r2SCAN calculations in the unnamed code, one candidate at a time, seek a volume per atom of 32.69 Å³ (within 1.00 Å³) among 10 crystals of two elements. The table gives the mean atomic mass, already known, for every candidate.

| candidate | mean atomic mass (u) |
|---|---|
| BN (NiAs type) | 12.4 |
| NbCu (rock salt) | 78.2 |
| TiSi (zinc blende) | 38.0 |
| CsH (I4/mmm) | 67.0 |
| Zn2C (antifluorite) | 47.6 |
| PbF2 (rutile) | 81.7 |
| BN (P-6m2) | 12.4 |
| BaS (zinc blende) | 84.7 |
| CsCl (R-3m) | 84.2 |
| GeO2 (P3_121) | 34.9 |

Among crystals of two elements, those with a higher mean atomic mass have mostly had a larger volume per atom in earlier results, and the choice of candidates follows this.

The first candidate is CsCl, with a volume per atom of 43.24 Å³. The result is too high, so CsH follows, with a lower mean atomic mass of 67.0 u. It yields 32.40 Å³. This crystal meets the target 32.69 Å³ within the tolerance and ends the search after two runs.